The question is simple to state: what biaxial strain in the (001) plane gives AgS (C2/c) a Fermi velocity of 5.82 ×10⁵ m/s, to within 0.01 ×10⁵ m/s? Calculations with LDA in CP2K provide the answer. The settings at which I am able to carry out runs are -2.4, -1.6, -0.8 and 0 %.

The first run, at 0 %, gives 5.87 ×10⁵ m/s.

My first run used a setting at the end of the range, and its value came out too high. Only settings on one side remain, so I try −0.8 % next, which gives 5.82 ×10⁵ m/s.

I have reached the target of 5.82 ×10⁵ m/s: −0.8 % gives 5.82 ×10⁵ m/s, and the search needed two runs.